### Search for a target formation energy among crystals that contain tantalum

Among 8 crystals that contain tantalum, a crystal with a formation energy of −0.5899 eV/atom, within 0.0300 eV/atom, was sought by calculating the formation energy of one candidate after another with PBEsol in VASP 6.6.1.

The candidates and their mean nearest-neighbour distance, as known from earlier calculations, are set out below.

```
candidate      structure  mean nearest-neighbour distance (Å)
ZrTaC2              Imma                                2.252
TiTa2N3           I4/mmm                                2.127
TaVGe2              Pmm2                                2.620
Ta2AlN3              P-6                                2.061
ZrTa2Nb2N5        I4/mmm                                2.187
TaVCN             Pmn2_1                                2.126
Ta2NbCo3SiGe2       Amm2                                2.436
Hf2TaNbN4           P3m1                                2.199
```

In earlier results for crystals that contain tantalum, the mean nearest-neighbour distance and the formation energy mostly rise together, and this relation guided which candidate came next.

Starting with Hf2TaNbN4, the calculation gives a formation energy of −1.6048 eV/atom. Too low a value calls for a larger mean nearest-neighbour distance, so TaVGe2, with 2.620 Å, follows and gives −0.2055 eV/atom. The value being too high, the search turns to Ta2NbCo3SiGe2, which has a smaller mean nearest-neighbour distance (2.436 Å). Its calculated value is −0.5158 eV/atom. Too high a value calls for a smaller mean nearest-neighbour distance, so ZrTaC2, with 2.252 Å, follows and gives −0.8310 eV/atom. The search ended without a match. Taken together, the results and the rule that guided the search place the sought crystal at a mean nearest-neighbour distance between 2.252 Å and 2.436 Å, yet none of the remaining candidates falls within that interval. The closest value obtained was that of Ta2NbCo3SiGe2, at −0.5158 eV/atom.